Among 11 crystals that contain calcium, I search for a formation energy of -0.613 eV/atom within 0.100 eV/atom, using AM05 in SIESTA for one candidate after another. I list below the mean nearest-neighbour distance of each candidate, as known from earlier calculations.

```
candidate             mean nearest-neighbour distance (Å)
CaAg5 (P6/mmm)                                       2.86
Ca3LaTa3O12 (R3m)                                    2.03
CaTe (rock salt)                                     3.16
CaBi2 (Cmcm)                                         3.29
KCaZrNbO6 (F-43m)                                    2.16
CaMg (R-3m)                                          3.48
Ca3In2 (P4/mbm)                                      3.23
CsRb4Ca2As3 (I4/mmm)                                 3.39
Ca2SeSO2 (R3m)                                       2.00
CaCu2S2 (I4/mmm)                                     2.50
Ca3GeS (Pm-3m)                                       2.81
```

Among crystals that contain calcium, those with a larger mean nearest-neighbour distance have mostly shown a higher formation energy in earlier results. I relied on this when selecting candidates.

My first calculation is for Ca3LaTa3O12 and gives -3.127 eV/atom. Since the value is below the target, I choose CaBi2, whose mean nearest-neighbour distance is larger at 3.29 Å. Its result is -0.600 eV/atom. With this result, the search is complete. This is the crystal I was after.